Using SevenNet with SevenNet-l3i5, candidates from 14 crystals of space group P2_1/c are calculated one by one until the bulk modulus matches 195 GPa within 8 GPa.

Before starting, look at the volume per atom of the candidates, which earlier calculations provide:

| candidate | volume per atom (Å³) |
|---|---|
| TiTaO4 | 11.6 |
| HfSe2O6 | 16.8 |
| NbAlO4 | 9.7 |
| Gd2LuScO6 | 13.3 |
| YScAl2O6 | 11.8 |
| Ca2TaBiO6 | 14.2 |
| ZnSnN2 | 14.6 |
| BaSnO2 | 20.6 |
| HfNbO4 | 12.6 |
| CoAgSb4 | 23.2 |
| NaBO2 | 13.6 |
| TiIrO4 | 10.9 |
| YNbO4 | 13.6 |
| LaLuAl2O6 | 13.0 |

The choice is guided by earlier results for crystals of space group P2_1/c, where a lower bulk modulus is mostly found together with a larger volume per atom. The first candidate is NaBO2, with a bulk modulus of 38 GPa. Too low. A smaller volume per atom is needed, so NbAlO4 (9.7 Å³) is next, giving 252 GPa. Taking a straight line through the last two points, the target falls at a volume per atom of about 10.7 Å³. Nearest among the rest is TiIrO4 at 10.9 Å³, giving 233 GPa. From a linear estimate based on the last two results, the target lies near a volume per atom of 13.3 Å³. We take Gd2LuScO6 (13.3 Å³) and get 152 GPa. Drawing a straight line through the last two results gives a volume per atom of about 12.0 Å³. The closest remaining candidate is YScAl2O6, at 11.8 Å³, which gives 134 GPa. Contrary to the rule of thumb, the result for YScAl2O6 lies further from the target, which shows that volume per atom is not all that matters. We carry on. Since the result is too low, we pick a crystal with a smaller volume per atom, namely TiTaO4 (11.6 Å³), and get 190 GPa. The search among the candidates therefore ends with this crystal, whose result lies within the tolerance.